From 10 crystals with the rutile structure, a crystal with a lattice parameter c of 3.202 Å, within 0.040 Å, is to be found. Candidates are calculated singly with HSE06 in the unnamed plane-wave code.

The following table gives the mean atomic mass of each candidate, known in advance.

| candidate | mean atomic mass (u) |
|---|---|
| SiO2 | 20.0 |
| CoGe2 | 68.1 |
| RuSe2 | 86.3 |
| TiS2 | 37.3 |
| VS2 | 38.4 |
| IrSe2 | 116.7 |
| TiO2 | 26.6 |
| TiSe2 | 68.6 |
| IrS2 | 85.4 |
| RuS2 | 55.1 |

In choosing among the candidates, use is made of the observation that, for crystals with the rutile structure, a higher mean atomic mass mostly goes with a larger lattice parameter c.

The search starts with CoGe2, for which 3.067 Å is obtained.

This is too low, so a crystal with a higher mean atomic mass is taken next: IrS2, with 85.4 u. It gives 3.674 Å.

A straight line through the last two results puts the target at a mean atomic mass of about 71.9 u. TiSe2 comes nearest among those left (68.6 u) and gives 3.546 Å.

The search is recorded as unsuccessful after three runs. The mean atomic mass of the wanted crystal should lie between 68.1 u and 68.6 u, as inferred from the results and the rule that guided the search. Among the untried candidates, none has a mean atomic mass in that range. Of the computed crystals, CoGe2 came closest, at 3.067 Å.